# Selecting one of the crystals that contain oxygen by its electronic permittivity

I want to find which of the 14 crystals that contain oxygen reaches an electronic permittivity of 4.554, within 0.200. To answer this I calculate one candidate at a time with PBE in VASP 6.6.1. The table below lists the minimum direct gap of each candidate from earlier calculations.

| candidate | structure | minimum direct gap (eV) |
|---|---|---|
| KIO3 | R3m | 2.546 |
| Mg2ScTaO6 | Pmm2 | 2.826 |
| BaSrHfSnO6 | I-4 | 3.772 |
| ScAlCu2O4 | P2/m | 2.091 |
| ZrTiO4 | Pc | 2.885 |
| KLiTa2O6 | Pmm2 | 2.307 |
| ZnAl4CdO8 | F-43m | 3.110 |
| ScBO3 | R-3c | 4.135 |
| ScBiSeO2 | I4mm | 1.888 |
| KClO3 | R3m | 5.247 |
| TiSi3O8 | C2/m | 1.728 |
| NaIO4 | I4_1/a | 1.913 |
| TaInO4 | Cmmm | 2.403 |
| Li4H3ClO3 | P2_1/m | 4.686 |

Earlier results for crystals that contain oxygen show that those with a larger minimum direct gap mostly have a lower electronic permittivity. This relation guides the choice among the candidates.

For ScBiSeO2, the first candidate, I get 10.573. The value lies above the target, which points to a larger minimum direct gap. The next candidate is KClO3, with 5.247 eV, and it yields 2.300. A linear estimate from the last two results points to a minimum direct gap near 4.332 eV. The closest remaining crystal is ScBO3, at 4.135 eV, which gives 3.907. A straight line through the last two points gives a target minimum direct gap of roughly 3.687 eV. Among those left, BaSrHfSnO6 is closest at 3.772 eV, and its result is 4.390. The result meets the target value 4.554, so this is the crystal I was looking for.